The search described below seeks the biaxial strain in the (001) plane at which Si5Ge2C3 (I-4m2) has a density of 3.706 g/cm³, within 0.010 g/cm³, with every run done with r2SCAN in VASP. Runs are available at -3, -1.5, 0, +1.5 and +3 % and at no other settings, which means the setting in question can only be one of these.

At 0 %, the first value obtained is 3.835 g/cm³.

It is known that stretching a crystal usually lowers its density. With the current value too high, this pointed the search toward +3 %, and the run there gave 3.707 g/cm³. That is close enough to 3.706 g/cm³ to fall within the tolerance, and no further runs were needed.